Which of 14 crystals that contain selenium has a band gap of 2.8 eV, within 0.1 eV? The band gap is calculated with G0W0@PBEsol in VASP 6.6.1, one candidate at a time. The crystal structures were relaxed beforehand with PBE+D3(BJ). Each candidate's mean atomic mass is already available. The table shows it:

\begin{tabular}{lrr}
\hline
candidate & structure & mean atomic mass (u) \\
\hline
SiSe2 & Ibam & 62 \\
ScBiTeSe2 & R3m & 108 \\
W2TeSe3 & Pmn2\_1 & 122 \\
GaSe & P-6m2 & 74 \\
WSeS & P6\_3mc & 98 \\
Bi2Se3 & R-3m & 131 \\
In2SeS & P3m1 & 85 \\
In2SeS & P-3m1 & 85 \\
Sb2Te2Se & R3m & 116 \\
Sb2TeSe2 & R-3m & 106 \\
BiSb3Te2Se4 & Pm & 115 \\
BiSbTeSe2 & R3m & 123 \\
In2SeS & R3m & 85 \\
ZrHf2TeSeS4 & Cm & 87 \\
\hline
\end{tabular}

Among crystals that contain selenium, those with a higher mean atomic mass mostly have a smaller band gap. We use this trend to choose the next candidate.

The search begins with Sb2TeSe2. The result is 0.3 eV.

The result is below the target, so we pick a crystal with a lower mean atomic mass. This is SiSe2, with 62 u. It yields 2.8 eV.

This crystal is the one we were looking for. The search ends after two runs.